## Biaxial strain in the (100) plane and the minimum direct gap of BiI (C2/m): locating a target value

Find the biaxial strain in the (100) plane for which the minimum direct gap of BiI (C2/m) equals 0.437 eV, within 0.020 eV. The calculations use PBE+D3(BJ) and run in Quantum ESPRESSO. The allowed settings are 0, +1.2, +2.4 and +3.6 %. We cannot run a calculation at any other setting.

First, a run at 0 %. This gives 0.578 eV. The first run used a setting at one end of the range, and its value is too high. Only settings on one side remain. The next run uses +2.4 %. It gives 0.330 eV. The last two runs define a straight line. On it, the target lies at roughly +1.4 %. The closest setting we can use is +1.2 %, which gives 0.446 eV. This value is close enough to the target of 0.437 eV. The search stops here.